We seek, among 12 crystals that contain zinc, one whose formation energy is −1.487 eV/atom within 0.070 eV/atom, calculating the formation energy of one candidate at a time with N12 in VASP 6.6.1. Earlier calculations give the following values of volume per atom for the candidates.

| candidate | structure | volume per atom (Å³) |
|---|---|---|
| ZnWO4 | P2/c | 10.886 |
| Zn2Si2As3P | C2 | 20.347 |
| BaZn3O4 | Cmmm | 15.432 |
| ZrTiZn2O6 | R3 | 10.774 |
| MgZn5Te6 | Pmm2 | 28.977 |
| TiZn2GeO6 | R3 | 9.747 |
| ZnSnSbP | Cc | 26.238 |
| ZnSnP2 | I-42d | 22.098 |
| Zn2Sn2As3P | C2 | 24.253 |
| MgZnS2 | R-3m | 22.232 |
| ZnGeAs2 | I-42d | 22.344 |
| TiZn2PbO6 | R3 | 11.134 |

For crystals that contain zinc, earlier results indicate that volume per atom and formation energy mostly rise together: a larger volume per atom usually means a higher formation energy. The next candidate is picked on this basis.

Run 1, MgZnS2: −0.736 eV/atom. Since the last result is too high, the next candidate has a smaller volume per atom: BaZn3O4, at 15.432 Å³, giving −1.507 eV/atom. The result matches the target −1.487 eV/atom, so this is the crystal looked for. The search stops after two runs.